This section traces a search for the pressure at which the lattice parameter a of K3NaCr2O8 (P-3m1) equals 5.775 Å, within 0.020 Å, based on PET-OMat-S calculations performed in UPET. It should be kept in mind that the calculations were restricted to 0, 1.5, 3, 4.5 and 6 GPa.

Starting at 0 GPa, the result is 5.950 Å.

The current value is too high, and the physics offers a clear guide here: pressure usually shortens the lattice parameters. Following this, the search turns to 3 GPa, where the value is 5.773 Å.

The value falls within the tolerance, and the search stops here, having used two runs.

Between the calculated points, exactly 5.775 Å corresponds to roughly 2.97 GPa.